The question is which of 10 crystals that contain cobalt reaches a formation energy of -0.43 eV/atom, within 0.02 eV/atom. I compute the candidates one by one with vdW-DF-cx in SIESTA 5.4.2. Earlier calculations provide the mean nearest-neighbour distance for each candidate, as follows.

| candidate | structure | mean nearest-neighbour distance (Å) |
|---|---|---|
| Co2SiGe | P2_1 | 2.33 |
| Nb2CoNiSi2 | R-3m | 2.40 |
| Mg2Co3O5 | I-4m2 | 1.94 |
| CoAgSb4 | P2_1/c | 2.56 |
| CoNi2Si2Ge | Pm | 2.35 |
| Co6NiPt | P4/mmm | 2.47 |
| Co3Ni | P4/mmm | 2.45 |
| CoPt | R-3m | 2.62 |
| CoMo2 | Fmmm | 2.54 |
| Co7Rh | Fmmm | 2.44 |

For crystals that contain cobalt, a larger mean nearest-neighbour distance has mostly gone with a higher formation energy in earlier results, and this guided my choice. Starting with Mg2Co3O5, I obtain a formation energy of -1.57 eV/atom. The result is too low. I move to a larger mean nearest-neighbour distance and try CoNi2Si2Ge (2.35 Å), which gives -0.38 eV/atom. Drawing a straight line through the last two results, I expect the target at a mean nearest-neighbour distance of about 2.33 Å. Co2SiGe, with 2.33 Å, is nearest and gives -0.42 eV/atom. After three runs, Co2SiGe reaches the target with -0.42 eV/atom.